Calculations with PET-OMat-S in UPET 0.3.1 were used to determine at which biaxial strain in its plane the mean nearest-neighbour distance of CuTe (single layer) came to 2.655 Å, within 0.002 Å. The calculations were restricted to the settings 0, +1.5, +3 and +4.5 %, and no other values were accessible.

Starting at 0 %, the first result was 2.618 Å. The value so far was too low. Since stretching a crystal usually moves its atoms apart, the next run used +1.5 %, which gave 2.631 Å. A straight line through the last two runs reached the target at about +4.3 %. The nearest available setting was +4.5 %, which gave 2.654 Å. This was within the tolerance, and the search ended there.